The aim is to find, among 11 crystals that contain cadmium, one with a transverse speed of sound of 1.930 km/s within 0.060 km/s. Candidates are calculated one after the other with PET-OMat-S in UPET 0.3.1.

The following table gives each candidate with its mean nearest-neighbour distance, taken from earlier calculations.

```
candidate           mean nearest-neighbour distance (Å)
Cd5Se4S (R3m)                                     2.650
Mg2Cd4Se3S3 (P3m1)                                2.562
MgCdPCl (Pmm2)                                    2.498
CrAl3Cd2S8 (R-3m)                                 2.449
Cd7Pb (P4/mmm)                                    3.192
AlCdAsSe (R3m)                                    2.509
Cd4Sb6ICl (C2)                                    2.808
CdSnSeO2 (P4/mmm)                                 2.328
KNbCdWO6 (F-43m)                                  2.181
MgCdSe2 (Pmc2_1)                                  2.620
CdHg5Se6 (Pm)                                     2.707
```

Among crystals that contain cadmium, a larger mean nearest-neighbour distance has mostly gone with a lower transverse speed of sound in earlier results, and the search uses this as a guide.

For the first candidate, CdHg5Se6, the transverse speed of sound comes out as 1.424 km/s. This lies below the target. With its smaller mean nearest-neighbour distance of 2.498 Å, MgCdPCl is calculated next and gives 2.072 km/s. A straight line through the last two results puts the target at a mean nearest-neighbour distance of about 2.544 Å. Of the remaining candidates, Mg2Cd4Se3S3 comes nearest (2.562 Å) and gives 1.953 km/s. The crystal matches the target value 1.930 km/s within the tolerance, which ends the search.